Searching crystals that contain gallium for a given band gap

Out of 10 crystals that contain gallium, which one has a band gap of 1.189 eV, to within 0.100 eV? I calculated the candidates one by one with r2SCANh in VASP 6.6.1. The atomic positions and cell shapes were taken from a prior LDA relaxation.

The mean atomic mass is already known for every candidate, as listed below.

| candidate | structure | mean atomic mass (u) |
|---|---|---|
| GaInSb2 | R3m | 107.02 |
| AlGaIn2O6 | R3 | 42.23 |
| GaInAs2 | P3m1 | 83.60 |
| GaIn2BiO6 | R3 | 60.43 |
| GaInP2 | P3m1 | 61.62 |
| GaInN2 | P3m1 | 53.14 |
| Lu2ScGaO6 | P-6m2 | 56.06 |
| Ga2O3 | P-3m1 | 37.49 |
| Ga5InBi3As3 | P3m1 | 109.60 |
| LuGaIn2O6 | R3 | 57.03 |

Among crystals that contain gallium, the earlier results show a trend: a higher mean atomic mass mostly comes with a smaller band gap. This tells us where to look.

For the first calculation I took GaInSb2. The result is 0.383 eV.

This is too low. Going to a lower mean atomic mass leads to GaInAs2, at 83.60 u, which gives 0.779 eV.

Drawing a straight line through the last two points, the target corresponds to a mean atomic mass near 59.35 u. The nearest remaining crystal is GaIn2BiO6 (60.43 u), which gives 2.884 eV.

Too high, so the next choice is GaInP2, whose mean atomic mass is higher at 61.62 u. The result is 1.849 eV.

After four runs, the search ends without a match. Going by the results so far and the rule that guided the search, the crystal we want should have a mean atomic mass between 61.62 u and 83.60 u, but none of the candidates left untried falls in that range. The closest result was that of GaInAs2, at 0.779 eV.